We searched for the pressure that brought the lattice parameter a of AlCu2Ag (F-43m) to 5.992 Å, within 0.004 Å, using WC calculations in SIESTA 5.4.2. Runs could be carried out only at 0, 1.5, 3 and 6 GPa.

The first run, at 0 GPa, gave 6.014 Å. So far the value had been too high. It is established that pressure usually shortens the lattice parameters, so 1.5 GPa was chosen for the next run, and it gave 5.992 Å. This met the requirement, and no further runs were made.